Finding a chosen elastic constant C12 among crystals with the zinc-blende structure

Question: which of 12 crystals with the zinc-blende structure has an elastic constant C12 of 37.1 GPa, within 4.0 GPa? The elastic constant C12 is calculated for one candidate at a time, with PET-OMAD-S in UPET. Known mean nearest-neighbour distance values for the candidates, from earlier calculations:

```
candidate  mean nearest-neighbour distance (Å)
HfC                                     2.1651
BN                                      1.5608
CdTe                                    2.8129
CdSe                                    2.6344
TaGe                                    2.5006
SnC                                     2.1795
CdS                                     2.5236
CuI                                     2.5793
GePb                                    2.7380
PdSi                                    2.3308
PtGe                                    2.3991
GaAs                                    2.4527
```

Earlier results for crystals with the zinc-blende structure show that those with a larger mean nearest-neighbour distance mostly have a lower elastic constant C12. This guides the choice.

First candidate: BN, with an elastic constant C12 of 191.6 GPa. Since the value is too high, a crystal with a larger mean nearest-neighbour distance is chosen next. This is CdSe, with 2.6344 Å, and it gives 45.7 GPa. Drawing a straight line through the two latest points gives a mean nearest-neighbour distance of roughly 2.6977 Å. GePb, with 2.7380 Å, is nearest and yields 35.6 GPa. Close enough to 37.1 GPa, so this crystal is the answer. Stopped after three runs.